Looking through crystals of space group Pm-3m for a target transverse speed of sound

Among 10 crystals of space group Pm-3m, one with a transverse speed of sound of 1.390 km/s, within 0.100 km/s, is wanted. The calculations are done with SevenNet-l3i5 in SevenNet 0.13.0, candidate by candidate. For each candidate we already have the mean nearest-neighbour distance from previous calculations:

```
candidate,mean nearest-neighbour distance (Å)
Fe3NiO4,2.183
Mg3ZnO4,2.139
Ce3ZrO8,2.293
Ti3InN4,2.190
Nb4CN3,2.231
Ta3AlC,2.307
Zn3CuO4,2.155
ZnCu3O4,2.128
MnIn4Ni8Re3,2.571
Pt4SeS3,2.577
```

Earlier results for crystals of space group Pm-3m show that those with a larger mean nearest-neighbour distance mostly have a lower transverse speed of sound. We use this to guide the choice of the next candidate.

1. The search starts with Fe3NiO4, which gives 2.554 km/s.
2. Since the result is above the target, we look for a larger mean nearest-neighbour distance. Ta3AlC, at 2.307 Å, gives 2.433 km/s.
3. Too high. The next choice is MnIn4Ni8Re3, with a larger mean nearest-neighbour distance of 2.571 Å, and it yields 1.692 km/s.
4. That is too high. Moving to a larger mean nearest-neighbour distance, we take Pt4SeS3, whose mean nearest-neighbour distance is 2.577 Å. Its result is 1.435 km/s.

This crystal is the one we were looking for, so the search ends after four runs.